The goal is a crystal with an elastic constant C44 of 68.1 GPa, within 3.0 GPa, from among 11 crystals that contain aluminium. Each candidate is computed separately using PW91 in SIESTA 5.4.2. Earlier calculations give the formation energy for every candidate. The values are as follows.

```
candidate   structure  formation energy (eV/atom)
AlIn2SbP2       I-4m2                      -0.263
AlInO3            R3m                      -2.289
AlIn2SbAs2      I-4m2                      -0.260
LiZnAlF6         P312                      -3.137
ScAlO3            R3c                      -3.334
Al3As2N         I-4m2                      -0.587
Al2NiRh        P4/mmm                      -0.861
AlInO3           R-3c                      -2.269
Al3P2N          I-4m2                      -0.747
Al2NiRu        P4/mmm                      -0.710
LuZnAlPd        F-43m                      -0.650
```

Earlier results for crystals that contain aluminium show that those with a higher formation energy mostly have a lower elastic constant C44. This guides the choice.

AlInO3 (R3m) is calculated first and gives an elastic constant C44 of 101.4 GPa.

To bring the value down, a candidate with a higher formation energy is taken: Al2NiRh, at -0.861 eV/atom. The result is 114.2 GPa.

Contrary to the expected tendency, Al2NiRh lies further from the target than before. The formation energy alone does not decide the outcome, and the search goes on. A value above the target calls for a higher formation energy. The choice is AlIn2SbAs2, whose formation energy is -0.260 eV/atom, and its result is 32.4 GPa.

By a linear estimate from the last two results, the target corresponds to a formation energy near -0.522 eV/atom. Al3As2N, with -0.587 eV/atom, is the closest remaining candidate and gives 55.5 GPa.

A linear estimate places the target at a formation energy of about -0.765 eV/atom. Among those not yet calculated, Al3P2N comes closest with -0.747 eV/atom. It yields 68.2 GPa.

This crystal fulfils the condition. The search ends after five runs.